The search is for one of 12 crystals of four elements with a mean nearest-neighbour distance of 2.660 Å, give or take 0.030 Å. Each candidate is calculated in turn with PBE in VASP.

To guide the search, the mean atomic mass of each candidate is listed below:

| candidate | mean atomic mass (u) |
|---|---|
| MgCdNi4O8 (I-4m2) | 36 |
| ZnIn4GeN6 (Cm) | 57 |
| GaIn5As4P2 (Pm) | 84 |
| Ba2Zr2Se5S (Amm2) | 88 |
| KHfAsCl2 (P-6m2) | 73 |
| Na2InAuP2 (P-4m2) | 70 |
| Li4In2CdPd (R3m) | 60 |
| MnGaPtOs (F-43m) | 127 |
| Y4AlGa3N8 (Pm) | 44 |
| Sr2GaAgO4 (P4/mmm) | 52 |
| ZrHfNb2O8 (Cm) | 49 |
| Mg2CuAgAs2 (P-4m2) | 62 |

Past results for crystals of four elements point the way, since a higher mean atomic mass in these crystals has mostly come with a larger mean nearest-neighbour distance. The search begins with Ba2Zr2Se5S, giving 2.821 Å. The value lies above the target. A crystal with a lower mean atomic mass should help, so KHfAsCl2 (73 u) is next, giving 2.679 Å. This is the crystal we were looking for.